Search for the biaxial strain in the (10-10) plane at which Ga2InAs3 (P3m1) reaches a target volume per atom

It is to be determined at which biaxial strain in the (10-10) plane the volume per atom of Ga2InAs3 (P3m1) reaches 24.28 Å³, within 0.04 Å³. This is answered by calculations with PBEsol in VASP 6.6.1. The available settings are limited to -0.8, 0, +0.8 and +1.6 %, and no runs are possible at other values.

The first run is made at 0 % and gives 24.53 Å³. The value obtained so far is too high. Since stretching a crystal usually gives it more volume, the next run is made with -0.8 %, which gives 24.28 Å³. This is within the tolerance around the target of 24.28 Å³, and the search is ended after two runs.